In this example we search for a value of the biaxial strain in the (001) plane. At that value, the volume per atom of Sc5AlN6 (C2/m) should be 10.52 Å³, give or take 0.01 Å³. We use PBEsol in VASP for every run. Only the following settings can be chosen for a run: -1.5, -1, -0.5 and 0 %.

Let us start with 0 %. The result is 10.75 Å³. The current value is too high. Here the physics helps, since stretching a crystal usually gives it more volume. The next setting is therefore -1 %. It gives 10.60 Å³.

A straight line through the two latest points crosses the target at roughly -1.53 %. So we go to -1.5 %, the nearest setting. This gives 10.53 Å³. That is what we wanted. The target of 10.52 Å³ is reached within the tolerance, and the search ends after three runs.